## Which of the crystals of space group C2/m has the wanted formation energy

The aim is to find, among 10 crystals of space group C2/m, one with a formation energy of -1.96 eV/atom, within a tolerance of 0.08 eV/atom. The calculations use PBEsol in VASP and are done one candidate at a time. The mean atomic mass of each candidate is already known and is listed below.

```
candidate  mean atomic mass (u)
Sc4AlInN6                  33.8
Si3CO8                     18.7
CuAu3Sn4                  141.2
Pt3Se4S2                  107.2
Ta3WO8                     71.2
ZrTa3C2                   109.7
Cs2AgAuO2                 100.4
Zr3Ti2O10                  35.3
Ta2V2CN3                   64.7
Na2Cu2WO6                  41.2
```

The choice is guided by what earlier results show for crystals of space group C2/m: where the mean atomic mass is higher, the formation energy is mostly higher as well.

First we calculate Cs2AgAuO2, which gives -0.83 eV/atom. The result lies above the target, so the search moves to a lower mean atomic mass. Ta2V2CN3, at 64.7 u, gives -1.07 eV/atom. The value is too high, which points to a lower mean atomic mass. The next choice, Sc4AlInN6 at 33.8 u, yields -1.52 eV/atom. Since the result exceeds the target, the next choice is Si3CO8, whose mean atomic mass of 18.7 u is lower. It yields -1.93 eV/atom. This crystal is the one the search was for. It took four runs to find it.